## The band gap of GaInP2 (P3m1) and the biaxial strain in the (0001) plane needed to reach a given value

We now ask at which biaxial strain in the (0001) plane the band gap of GaInP2 (P3m1) reaches 0.307 eV, to within 0.020 eV, and we answer this with calculations using PBEsol in Quantum ESPRESSO 7.5. We should keep in mind that runs are possible only at -3, -1.5, 0, +1.5 and +3 %.

The first run, at 0 %, gives 0.452 eV. The value is above the target, but from one run alone we cannot tell in which direction to go. A second run at +3 % gives 0.167 eV. A straight line through the last two runs reaches the target at about +1.5 %. The nearest available setting is +1.5 %, which gives 0.310 eV. This meets the target of 0.307 eV within the tolerance, which brings the search to an end.

The table below collects all of the runs just described, listed in the order in which they were carried out.

```
strain (%),band gap (eV)
0,0.452
3,0.167
1.5,0.310
```